**A crystal with the chosen effective electron mass among crystals that contain germanium**

Of 10 crystals that contain germanium, I want the one whose effective electron mass is 0.418 mₑ, within 0.008 mₑ. Calculations with LDA in CP2K are done for one candidate at a time. All structures had first been relaxed using rev-vdW-DF2.

Earlier calculations already give the band gap for every candidate. These values are collected in the following table.

| candidate | structure | band gap (eV) |
|---|---|---|
| GeSnO2 | Cm | 1.5 |
| Sc2GeSb2Se7 | P-3m1 | 0.4 |
| MgGeO2 | C2/m | 2.1 |
| ZnGeSn2O4 | P4mm | 1.3 |
| MgGeO2 | Cmc2_1 | 1.7 |
| Ge8TeSe4S3 | Pm | 0.6 |
| GeSnO2 | Aem2 | 1.4 |
| Ge4Se3S | Pmc2_1 | 0.7 |
| GeO | Cmc2_1 | 1.7 |
| Mg3GeO4 | Cm | 1.9 |

Among crystals that contain germanium, the band gap and the effective electron mass have mostly risen together in earlier results: where the band gap is larger, the effective electron mass is usually larger. The search uses this as a guide.

I start with GeSnO2 (Cm), which gives 0.326 mₑ.

Since the value is too low, a larger band gap is needed. MgGeO2 (C2/m) has 2.1 eV and gives 0.512 mₑ.

A linear estimate from the last two results gives a band gap of about 1.8 eV. The closest remaining candidate is Mg3GeO4 (1.9 eV). Its result is 0.417 mₑ.

The search is complete after three runs, since this crystal is the one that was looked for.